## Adjusting the biaxial strain in the (001) plane to set the minimum direct gap of WO3 (P-42_1m)

Using PBE in VASP 6.6.1, we look for the biaxial strain in the (001) plane at which the minimum direct gap of WO3 (P-42_1m) equals 0.9 eV to within 0.1 eV. Keep in mind that calculations can be run only at -2, -1, 0, +1 and +2 %, so the answer has to be one of these settings.

The search begins at 0 %, with a result of 1.2 eV. This is too high, and one run does not tell us which way to go, so a second run is made at +1 %. It gives 1.5 eV.

A linear estimate from the last two runs puts the target near -1.0 %. We run at -1 %, the closest setting available, and get 0.9 eV. This is within the tolerance, so the search ends here.